Selecting from films with (100) faces by minimum direct gap

This section looks for a crystal among 9 films with (100) faces whose minimum direct gap is 1.504 eV, within 0.100 eV. Candidates are calculated one after another with r2SCAN in VASP. For each candidate, the mean nearest-neighbour distance is already known from earlier calculations:

```
candidate        crystal structure    film  mean nearest-neighbour distance (Å)
TiGeO4(100)                  I-4m2   3.7 Å                                1.824
In5As4P(100)                 I-4m2   8.6 Å                                2.599
MgSb2O6(100)              P4_2/mnm   9.4 Å                                1.959
Cd2SeS(100)                 Pmn2_1   6.3 Å                                2.524
AlGa2SbAs2(100)              I-4m2   6.2 Å                                2.488
ZrO2(100)                 P4_2/nmc   7.2 Å                                2.020
CuBiSeO(100)                P4/nmm   3.9 Å                                2.224
CO2(100)                  P4_12_12   4.0 Å                                1.243
ZrHfO4(100)                   Cmmm  10.2 Å                                2.017
```

For films with (100) faces, earlier results suggest that the minimum direct gap is mostly smaller where the mean nearest-neighbour distance is larger. Candidates are chosen with this in mind.

The first candidate is CO2(100), and its minimum direct gap comes out as 5.365 eV.

The result exceeds the target. Moving to a larger mean nearest-neighbour distance, the next candidate is CuBiSeO(100) (2.224 Å), which gives 0.714 eV.

A linear estimate from the last two results gives a mean nearest-neighbour distance of about 2.057 Å. With 2.020 Å, ZrO2(100) is the closest of the remaining crystals, and it yields 4.015 eV.

Search result: no match. Based on the results so far and the rule that guided the search, the wanted crystal should have a mean nearest-neighbour distance between 2.020 Å and 2.224 Å, but none of the untried candidates falls in that range. The closest value came from CuBiSeO(100), at 0.714 eV.